For CdSe (wurtzite), at which share of Se replaced by Te does the linear thermal expansion coefficient at 300 K come to 3.09 ×10⁻⁶/K within 0.06 ×10⁻⁶/K? This is settled by PBEsol calculations in VASP. Runs can only be done at 0, 25, 75 and 100 %. Nothing in between is available.

At 0 % the calculation returns 2.70 ×10⁻⁶/K.

Value too low on the first run, at the limit of the range. With only one side left to try, 25 % is the obvious next step. It returns 3.06 ×10⁻⁶/K.

That is near enough to 3.09 ×10⁻⁶/K. Search finished after two runs.